## Lattice parameter c across crystals of space group P1 that contain nitrogen: locating a match

The search covers 10 crystals of space group P1 that contain nitrogen. Goal: a lattice parameter c of 6.586 Å, within 0.020 Å. Each candidate is run separately with PBE in SIESTA 5.4.2. For all candidates, the mean atomic mass is available beforehand:

<table>
<tr><th>candidate</th><th>mean atomic mass (u)</th></tr>
<tr><td>Mg4SiGe2SnN8</td><td>31</td></tr>
<tr><td>AlIn5SbAs3N2</td><td>81</td></tr>
<tr><td>Mg3CdSi2Ge2N8</td><td>31</td></tr>
<tr><td>MgSi2Ge2Sn3N8</td><td>43</td></tr>
<tr><td>Mg3Si2Ge2SnN8</td><td>32</td></tr>
<tr><td>Mg4Zr2SiSnN8</td><td>34</td></tr>
<tr><td>Mg4Hf2SiSnN8</td><td>45</td></tr>
<tr><td>MgSiGeSnN4</td><td>37</td></tr>
<tr><td>Mg3ZnSi2Ge2N8</td><td>28</td></tr>
<tr><td>AlIn5SbAs3PN</td><td>83</td></tr>
</table>

The choice rests on earlier results for crystals of space group P1 that contain nitrogen. There, the lattice parameter c is mostly larger where the mean atomic mass is higher.

First up: AlIn5SbAs3PN. Result: 7.315 Å. The last result is above the target, so the search moves to a lower mean atomic mass. Mg4SiGe2SnN8, with 31 u, gives 6.767 Å. Too high. A crystal with a lower mean atomic mass comes next: Mg3ZnSi2Ge2N8, at 28 u. It gives 6.594 Å. That matches 6.586 Å within the tolerance, so this is the crystal.